**Finding the shear strain between [11-20] and [0001] for a set mean nearest-neighbour distance in KBe2BO3F2 (R-3c)**

Here, r2SCAN calculations in VASP locate the shear strain between [11-20] and [0001] that gives KBe2BO3F2 (R-3c) a mean nearest-neighbour distance of 1.5824 Å to within 0.0004 Å. Runs are possible at 0, +2.25, +4.5 and +6.75 % only.

The initial setting is 0 %, and the result is 1.5906 Å. The first result, from a setting at the end of the range, lies above the target. The remaining settings all lie on one side, and the search picks +2.25 % from them. This run returns 1.5876 Å. A linear estimate from the last two runs puts the target near +6.1 %. The run at +6.75 %, the closest setting available, gives 1.5826 Å. This meets the target of 1.5824 Å within the tolerance, so no further run follows.